Finding the biaxial strain in the (010) plane that gives Al4SbAs2P (Pm) a chosen mean nearest-neighbour distance

Our task is to find the biaxial strain in the (010) plane at which Al4SbAs2P (Pm) has a mean nearest-neighbour distance of 2.434 Å, within 0.001 Å. Calculations with PBEsol, run in VASP, will answer it. The choice is restricted to -2.25, -1.5, -0.75 and 0 %, since these are the only settings at which a run can be made.

We begin at 0 % and obtain 2.442 Å.

So far the value is too high. Physics gives a clear hint here: stretching a crystal usually moves its atoms apart. Following that hint, we move to -1.5 % and obtain 2.426 Å.

By a straight-line estimate from the two latest runs, we need about -0.75 %. The closest setting is -0.75 %, which gives 2.434 Å.

This meets the tolerance, and no further runs are needed.